Using B3LYP in VASP 6.6.1, candidates among 12 crystals of space group P-4m2 are calculated one by one until one has a minimum direct gap within 0.1 eV of 1.1 eV. All structures come from an earlier relaxation with PBE, a different method.

The mean atomic mass of each candidate is already known:

| candidate | mean atomic mass (u) |
|---|---|
| GaInN2 | 53.14 |
| HfSnO4 | 60.20 |
| HgZnTe2 | 130.29 |
| ZrHfO4 | 55.62 |
| HgCdTe2 | 142.05 |
| LaNbO4 | 49.30 |
| GaInP2 | 61.62 |
| LuNbO4 | 55.31 |
| HfSiO4 | 45.10 |
| ScNbO4 | 33.64 |
| ScTaO4 | 48.32 |
| NbAlO4 | 30.65 |

Guide for the choice: in earlier results for crystals of space group P-4m2, the minimum direct gap is mostly smaller where the mean atomic mass is higher.

For GaInP2, the first candidate, the calculation gives 1.9 eV.

Since the value is too high, the search moves to a higher mean atomic mass. The choice is HgZnTe2 (130.29 u), which gives 1.1 eV.

Here the crystal meets the target of 1.1 eV, and no further candidates need checking.